**Na2TaNbO6 (P4/mmm): solving for the biaxial strain in the (001) plane at a given band gap**

We want the biaxial strain in the (001) plane at which Na2TaNbO6 (P4/mmm) has a band gap of 1.767 eV, to within 0.008 eV. The runs use PBEsol in VASP 6.6.1. The available settings are -4.5, -3, -1.5 and 0 %. There are no runs at any other setting.

The first calculation, at 0 %, yields 1.661 eV.

We started at one end of the settings and landed too low. So the search continues on the only side left, with -1.5 %, giving 1.710 eV.

A straight line through the last two runs reaches the target at about -3.2 %. The nearest available setting is -3 %, which gives 1.764 eV.

That is close enough to 1.767 eV, within the tolerance, so the search ends after three runs.